At which share of Cd replaced by Zn does the Poisson's ratio of Cd5HgS6 (Pm) reach 0.3262, within 0.0010? I answer this with Stillinger-Weber calculations in LAMMPS 22 Jul 2025. The workflow only runs at a fixed set of settings, so I can choose among 20, 60, 80 and 100 % and no other values.

My first run is at 20 % and gives 0.2698. Because the first run, at the end of the range, gave a value that was too low, I could only move in one direction. I chose 80 % and obtained 0.3297.

The results at 20 % and 80 % bracket the target. A run at 60 %, in between, gives 0.3264. The value is within the tolerance, which completes the search in three runs.